**Search over pressure for a chosen c-axis thermal expansion coefficient at 300 K of ZnS (wurtzite)**

A c-axis thermal expansion coefficient at 300 K of 3.3 ×10⁻⁶/K, within 0.2 ×10⁻⁶/K, is targeted for ZnS (wurtzite) by varying the pressure. All runs were made in VASP 6.6.1 with PBEsol. Only a fixed set of settings can be used for the runs, namely 0, 2.5, 5 and 7.5 GPa.

Starting at 0 GPa, the result is 5.8 ×10⁻⁶/K.

The first run was made at an extreme of the available settings, and its result was too high. Only settings on one side therefore remain, so 2.5 GPa was tried next. This gave 4.4 ×10⁻⁶/K.

The linear estimate based on the last two points is about 4.5 GPa. Since 5 GPa is the nearest setting that can be used, it was run next and yields 3.3 ×10⁻⁶/K.

This falls within the tolerance, so the search is complete after three runs.